**Setting the volume per atom of Al2BiAs (R3m) by share of As replaced by P**

For Al2BiAs (R3m), we look for the share of As replaced by P that brings the volume per atom to 27.239 Å³, to within 0.070 Å³, using PET-MAD-S 1.6 calculations in UPET 0.3.1. For this, the options are 0, 25, 50, 75 and 100 %, with nothing outside that list.

At 50 %, the first result is 26.669 Å³. Since the result is below the target and one run cannot show the way, the next run is at 0 %. It comes out at 27.407 Å³. One result is on each side of the target, at 0 % and 50 %. The run at 25 % in between comes out at 27.039 Å³. The target of 27.239 Å³ lies between what 0 % and 25 % give, and those two are neighbours, so no setting remains to try. Neither result is within tolerance. The best available is 0 % with 27.407 Å³, and linear interpolation suggests about 11 %.